Goal of this search: a mean nearest-neighbour distance of 2.4460 Å for ZrHfNi2Si4 (Pm), with a tolerance of 0.0010 Å. The setting varied is biaxial strain in the (001) plane. Calculations use PBEsol in Quantum ESPRESSO. Each run must use one of the listed settings. These are -0.75, 0, +0.75 and +1.5 %.

We start at 0 %. The result is 2.4398 Å. Here the result is too low. It is known that stretching a crystal usually moves its atoms apart. Following this, we try +1.5 %. It yields 2.4541 Å. A straight line through the last two runs reaches the target near +0.65 %. The closest available setting is +0.75 %. It gives 2.4466 Å. It meets the tolerance. In total the search took three runs.